Calculations with r2SCANh, performed in the unnamed plane-wave code, are used to determine the pressure at which ZnSnSb2 (I-42d) attains a minimum direct gap of 0.82 eV, within 0.02 eV. The crystal structures were relaxed beforehand with r2SCAN, a different method from the one used for these values. Runs are restricted to the settings 0, 1, 2 and 4 GPa.

The search begins at 0 GPa, where the result is 0.60 eV.

The value from the first run was too low, and that run already used an extreme setting. So the search can only go one way. 2 GPa comes next and gives 0.81 eV. This result lies within the tolerance, and the search ended.